You wanted to know what biaxial strain in the (010) plane brings the minimum direct gap of AlGa5As3P3 (Pm) to 0.9 eV, give or take 0.1 eV. I ran GLLB-SC calculations in GPAW 26.7.0 to find out. For the geometries, I used structures that had been relaxed with PBE beforehand. Bear in mind that the only settings available for runs are 0, +1.2, +2.4 and +3.6 %.

A first calculation at 0 % came out at 1.7 eV. The first run used a setting at one end of the range, and its result was too high. That leaves only the settings on one side, so I tried +1.2 % next, which gave 1.5 eV. That was the right direction but not far enough. Continuing to +2.4 % gave 1.2 eV. Drawing a straight line through the last two results gives about +3.6 % for the target. The closest setting I could use was +3.6 %, and there the result was 0.9 eV. That falls within the tolerance, so no further runs were needed.